The question is at which pressure the mean nearest-neighbour distance of SiGeO4 (P-6m2) reaches 1.6034 Å, within 0.0010 Å. I answered it with r2SCAN calculations in the unnamed code. Settings other than 0, 2, 4 and 8 GPa cannot be run.

The first run, at 2 GPa, gives 1.6229 Å. The value so far is too high. Since pressure usually brings the atoms closer together, the next run was 8 GPa, which gave 1.6030 Å. That is close enough to 1.6034 Å, so no further runs are needed.